### Density of states near the Fermi level across films that contain magnesium: locating a target value

The candidates are 10 films that contain magnesium, and the target is a density of states near the Fermi level of 0.504 states/eV per atom, within 0.030 states/eV per atom. Calculations with PBE in the unnamed plane-wave code treat them one at a time. For each candidate, the mean nearest-neighbour distance is known from earlier calculations and appears in the following table.

```
candidate,crystal structure,film,mean nearest-neighbour distance (Å)
Li2MgZnAg4(10-10),R-3m,3.9 Å,2.657
MgIn5(10-10),P-62m,10.1 Å,3.230
MgAl(10-10),R-3m,8.8 Å,2.875
MgZr3Hf2(11-20),–,"10 Å, Mg at the surface",3.083
Mg2PdPt(010),C2/m,4.5 Å,2.680
MgZnPd2(101),–,"9 Å, Mg at the surface",2.629
CaMgSb4(010),–,"9 Å, Mg at the surface",2.967
Mg2Cu3Au(001),–,"13 Å, Mg at the surface",2.603
LaMg(110),CsCl type,16.8 Å,3.392
Mg3ZnIn2(010),P-62m,14.9 Å,2.994
```

For films that contain magnesium, earlier results link a larger mean nearest-neighbour distance with a higher density of states near the Fermi level in most cases, which indicates where to look next. The first candidate is Mg2Cu3Au(001), with a density of states near the Fermi level of 0.357 states/eV per atom. This is too low, so a crystal with a larger mean nearest-neighbour distance is next: Mg2PdPt(010), with 2.680 Å. It gives 0.513 states/eV per atom. This crystal meets the target of 0.504 states/eV per atom, so the search ends after two runs.